Matching a wanted band gap within a set of crystals with the wurtzite structure

To find a crystal with a band gap of 0.810 eV, within 0.070 eV, among 11 crystals with the wurtzite structure, we calculate the band gap of the candidates one by one, with LDA in FLEUR. The structures used here were not relaxed with the same method. They had been relaxed earlier with PBE. The mean atomic mass is already known for each candidate, as listed below.

\begin{tabular}{lr}
\hline
candidate & mean atomic mass (u) \\
\hline
CuCl & 49.5 \\
InSb & 118.3 \\
AlAs & 51.0 \\
ZnS & 48.7 \\
GeSn & 95.7 \\
InN & 64.4 \\
AlP & 29.0 \\
GaAs & 72.3 \\
SiGe & 50.4 \\
CdSe & 95.7 \\
GaP & 50.3 \\
\hline
\end{tabular}

Among crystals with the wurtzite structure, a higher mean atomic mass has mostly gone with a smaller band gap in earlier results. We use this to decide which candidate to try. We start with AlP, which gives 1.816 eV. The result exceeds the target. Next comes InN, with a higher mean atomic mass of 64.4 u, and it gives 0.000 eV. From a linear estimate based on the last two results, the target lies at a mean atomic mass of about 48.6 u. The nearest remaining candidate, ZnS with 48.7 u, gives 1.813 eV. The straight line through the two most recent results meets the target at a mean atomic mass near 57.4 u. So AlAs is next, at 51.0 u, and it gives 1.561 eV. Let us take stock. The results so far, read together with the guiding rule, place the wanted mean atomic mass between 51.0 u and 64.4 u, with 0.810 eV as the aim. No candidate we have not yet tried falls inside that window, so the search stops here. The nearest we came was 1.561 eV, for AlAs.